Target: lattice parameter a of Ga2TeS2 (I4_1md) equal to 7.3400 Å within 0.0200 Å, varying share of Ga replaced by In. Method PBEsol, code unnamed. There are no runs outside 0, 25, 50, 75 and 100 %, so intermediate settings cannot be checked.

First run, at 75 %: 7.4360 Å.
Above the target, and one run cannot tell which way to move. At 100 %: 7.5352 Å.
The last two runs, joined by a straight line, reach the target at roughly 51 %. At 50 %, the nearest possible setting, the result is 7.3305 Å.
That is within the tolerance of the target, so the search stops here after three runs.